Our question is this: which pressure brings the band gap of TiO2 (P6_3/mmc) to 4.191 eV, to within 0.020 eV? To find out, we run calculations with LAK in VASP 6.6.1. For this question, the runs are limited to 0, 2, 4, 6 and 8 GPa. Other settings cannot be computed here.

The first run, at 8 GPa, gives 4.237 eV.

Here is what we know so far: the first run used the end of the range, and its value is too high. The remaining settings all lie on one side of it. Trying 4 GPa next, we get 4.062 eV.

Between 4 GPa and 8 GPa the value passes the target, so we run at 6 GPa next and get 4.153 eV.

The settings 6 GPa and 8 GPa are neighbours, and the target of 4.191 eV lies between their results, but neither result is within the tolerance. The closest is 6 GPa, with 4.153 eV. A straight line between the two results reaches the target at about 6.9 GPa.